**Screening crystals that contain germanium by elastic constant C44**

The search looks among 12 crystals that contain germanium for one with an elastic constant C44 of 16 GPa ± 4 GPa. Candidates are calculated one by one with MACE-MPA-0 in MACE 0.3.16.

For each candidate, the volume per atom is known from earlier calculations:

| candidate | volume per atom (Å³) |
|---|---|
| Ba3GeTe4 (Pm-3m) | 40.694 |
| Si6GeSn (R3m) | 22.435 |
| TaWGe2 (P4/mmm) | 17.114 |
| Mg4SiGeSn2O12 (R3) | 10.390 |
| CaGe2Sn2 (P-3m1) | 26.878 |
| BaPdSiGe2 (I4mm) | 21.670 |
| BaGe5 (P6/mmm) | 23.295 |
| TiVGe (I4/mmm) | 15.131 |
| SrGe2PbO6 (P4/mmm) | 11.743 |
| GePb (zinc blende) | 32.149 |
| Co4SiGe3 (R3) | 11.960 |
| Hf2Ge3SnO9 (P3m1) | 14.416 |

Within crystals that contain germanium, earlier results link a larger volume per atom to a lower elastic constant C44 in most cases. Candidates are chosen with this in mind.

Candidate 1, BaGe5, yields 28 GPa. The result exceeds the target. Moving to a larger volume per atom, we take CaGe2Sn2 (26.878 Å³), which gives 20 GPa. With this result the crystal in question is found, after two runs.